This search looks for the biaxial strain in the (110) plane that gives AlSb (zinc blende) a volume per atom of 29.009 Å³, within 0.060 Å³. All runs use AM05 in Quantum ESPRESSO. The available settings are -1.5, -0.75, 0, +0.75 and +1.5 %. No others can be run.

Run 1, at 0 %: 29.316 Å³.

The result is too high. From physics, stretching a crystal usually gives it more volume. That points to -0.75 % as the next setting. -0.75 % gives 29.015 Å³.

The value is within the tolerance. The target was 29.009 Å³. Runs made: two runs.